This memo describes a search among 12 crystals that contain tellurium for a crystal whose formation energy is -0.404 eV/atom, within 0.020 eV/atom. Each candidate is calculated in turn with MACE-MPA-0+D3(BJ) in MACE. The table below lists the mean atomic mass of each candidate, which is already known.

\begin{tabular}{lr}
\hline
candidate & mean atomic mass (u) \\
\hline
Bi5SbTe9 (Cm) & 154.3 \\
GaIn7Te4Se4 (Pm) & 106.2 \\
ZnTe (wurtzite) & 96.5 \\
BiAsTe2Se (R3m) & 123.6 \\
Bi2Te2Se (R-3m) & 150.4 \\
InTe (P-6m2) & 121.2 \\
Ga8Te3Se3S2 (P3m1) & 77.6 \\
GaIn3Te2S2 (P3m1) & 91.7 \\
Mg2Al2Te2S3 (P-3m1) & 50.4 \\
Mg2Zn4Te3Se3 (P3m1) & 77.5 \\
Bi2Sb4Te9 (Cm) & 136.9 \\
Zn2Cd2TeSe3 (Fmm2) & 90.0 \\
\hline
\end{tabular}

In earlier results for crystals that contain tellurium, the mean atomic mass and the formation energy mostly rise together, so that a higher mean atomic mass tends to mean a higher formation energy. The candidates are picked with this in mind. The search begins with Mg2Al2Te2S3. Its formation energy is -1.049 eV/atom. The result is below the target. We therefore move to a crystal with a higher mean atomic mass, namely Bi2Sb4Te9 (136.9 u), which gives -0.179 eV/atom. A straight line through the last two results puts the target at a mean atomic mass of about 114.5 u. Of the candidates left, InTe comes nearest, at 121.2 u, and it gives -0.272 eV/atom. A linear estimate puts the target at a mean atomic mass of about 98.9 u. Of the remaining crystals, ZnTe comes closest with 96.5 u, and its calculation gives -0.382 eV/atom. A linear estimate from the last two results places the target near a mean atomic mass of 91.6 u. The closest remaining candidate is GaIn3Te2S2 (91.7 u), which gives -0.390 eV/atom. This crystal meets the requirement, and the search ends here.